We seek, among 9 crystals that contain rhenium, a crystal whose density of states near the Fermi level is 0.17 states/eV per atom, to within 0.03 states/eV per atom. Candidates are calculated one after another with r2SCAN in Quantum ESPRESSO 7.5. The structures used here come from an earlier relaxation with PBE.

The candidates and their known mean atomic masses appear in the table.

| candidate | structure | mean atomic mass (u) |
|---|---|---|
| TaReMo2P4 | Pmm2 | 85 |
| RhRe | P4/mmm | 145 |
| TiTaRe2 | P2/m | 150 |
| TiRe | Cmmm | 117 |
| CrRe2 | P-3m1 | 141 |
| ReWO6 | P4/mmm | 58 |
| BaReO3 | cubic perovskite | 74 |
| ZnNi2Re | Pmmm | 92 |
| ReB4 | Immm | 46 |

In earlier results for crystals that contain rhenium, the mean atomic mass and the density of states near the Fermi level mostly rise together, so a higher mean atomic mass points to a higher density of states near the Fermi level. This rule informs the choice.

For ZnNi2Re, the first candidate, the calculation yields 0.76 states/eV per atom.

This is too high, so a crystal with a lower mean atomic mass comes next. It is ReB4, with a mean atomic mass of 46 u, and it gives 0.20 states/eV per atom.

The tolerance is satisfied. The search ends with this crystal.